**Effective hole mass across crystals of three elements: search for a target value**

Candidates come from a set of 12 crystals of three elements, and RPBE+D3 calculations in GPAW give the effective hole mass of each in turn until one reaches 1.343 mₑ, within 0.050 mₑ. Before these calculations, we relax all crystal structures with PBEsol.

The table below collects the band gap of the candidates from earlier calculations.

```
candidate,structure,band gap (eV)
Mg3CdO4,Amm2,1.940
Zn3CdO4,Amm2,0.464
AlIn2N3,Imm2,0.617
Si3GeO8,C2/m,3.968
AlGa2N3,Imm2,2.595
IClO,R-3,1.099
AlGa2As3,I-4m2,1.038
Al4SbAs3,Cm,1.021
SrPbF4,R-3m,4.735
Al2AsP,Pm,1.389
AlGa2Sb3,I-4m2,0.540
SeICl,R-3,1.068
```

Among crystals of three elements, a larger band gap mostly goes with a larger effective hole mass, according to earlier results. The search uses this to choose among the candidates.

The search begins with Al4SbAs3. Its effective hole mass comes out at 0.275 mₑ. Since the value is too low, the next choice is Mg3CdO4, with a larger band gap of 1.940 eV. The calculation returns 1.343 mₑ. The search therefore ends with this crystal as the one sought.